### Work function screening across films with (001) faces that contain nickel

The aim is to find, among 12 films with (001) faces that contain nickel, one with a work function of 4.08 eV (tolerance 0.05 eV). Each candidate is calculated in turn with LDA in SIESTA. The table lists the mean nearest-neighbour distance for each candidate, from previous calculations.

```
candidate       crystal structure                     film  mean nearest-neighbour distance (Å)
NiSb2(001)                   Pnnm                    5.8 Å                               2.4281
Al2Ni(001)                   Immm                   16.0 Å                               2.5089
NiCu6(001)                      –   8 Å, Cu at the surface                               2.4286
NiCu4Au2(001)                   –   8 Å, Au at the surface                               2.4648
NiS(001)                        –   14 Å, S at the surface                               2.1850
Ni3TeS2(001)                    –  14 Å, Te at the surface                               2.2813
ZrNi(001)                       –   8 Å, Ni at the surface                               2.4939
Zr2NiPt(001)                    –   8 Å, Pt at the surface                               2.6020
Zn2Ni3Sn2(001)               C2/m                   14.1 Å                               2.4123
NiSi(001)                   P2_13                    8.9 Å                               2.2934
Ni3Sn4(001)                  C2/m                    5.1 Å                               2.5059
Zr2AlNi(001)                    –   8 Å, Al at the surface                               2.5463
```

Earlier results for films with (001) faces that contain nickel show that those with a larger mean nearest-neighbour distance mostly have a smaller work function. That guides the choice here.

I started with NiSb2(001). Result: 4.63 eV. Too high, so next a crystal with a larger mean nearest-neighbour distance: Zr2AlNi(001) (2.5463 Å), which gives 4.19 eV. A linear estimate through the last two runs gives about 2.5758 Å in mean nearest-neighbour distance. The closest candidate not yet run is Zr2NiPt(001), at 2.6020 Å. It gives 4.08 eV. This crystal meets the target within the tolerance. Total: three runs.